### Setting the strain normal to the plane of MgCdS2 (R3m) through the choice of biaxial strain in the (0001) plane

At which biaxial strain in the (0001) plane does the strain normal to the plane of MgCdS2 (R3m) reach 0.946 %, within 0.200 %? PBEsol calculations in VASP 6.6.1 answer this. Calculations are limited to the settings -2, -1, +1 and +2 %.

At +1 %, the first result is -0.884 %.

The current result is too low. Because a crystal that is stretched in a plane usually gets thinner across it, the step goes to -1 %. It gives 0.896 %.

The result is close enough to 0.946 %, and the search ends here.